The biaxial strain in the (111) plane at which SiC (zinc blende) attains a specified minimum optical phonon frequency

For SiC (zinc blende), the question is which biaxial strain in the (111) plane yields a minimum optical phonon frequency of 777.3 cm⁻¹, within 1.0 cm⁻¹. The answer is sought through PBEsol calculations performed with GPAW 26.7.0. Calculations are available only at the following settings: -1, -0.5, +0.5 and +1 %.

A first calculation is made at +1 %, with the result 767.6 cm⁻¹.

An extreme setting was used for the first run, and the resulting value fell short of the target. The remaining settings all lie on one side of it. Of these, +0.5 % came next and gave 777.9 cm⁻¹.

With this result inside the tolerance, the search stops.